Target: a minimum direct gap of 2.81 eV (tolerance 0.01 eV) for BP (wurtzite), to be reached by adjusting the biaxial strain in the (0001) plane. Method PBE, code Elk. Geometries were taken from a prior relaxation with PBEsol. The choice of setting is restricted to -1, 0, +1 and +2 %.

At 0 %, the result is 2.75 eV. Too low. To find the direction, a second run follows at +2 %, giving 2.62 eV. The last two results, joined by a straight line, reach the target at about −0.9 %. At −1 %, the nearest available setting, the result is 2.81 eV. This is within the tolerance, and the search ends after three runs.